Determination of the pressure at which CoSi2 (fluorite) attains a target maximum zone-centre phonon frequency without LO shift

It was to be determined at which pressure the maximum zone-centre phonon frequency without LO shift of CoSi2 (fluorite) comes to 358.80 cm⁻¹ within 2.00 cm⁻¹. Calculations were performed with the unnamed plane-wave code at the r2SCAN level. Calculations can be performed only at the following settings: 0, 3, 6 and 12 GPa.

The search was started at 0 GPa. The result was 348.45 cm⁻¹.

A value below the target was obtained in the first run, which used a setting at one end of the range. The search is therefore continued on the one remaining side, with 3 GPa. The result is 358.40 cm⁻¹. With 358.40 cm⁻¹ at 3 GPa, the target of 358.80 cm⁻¹ is met. The search required two runs.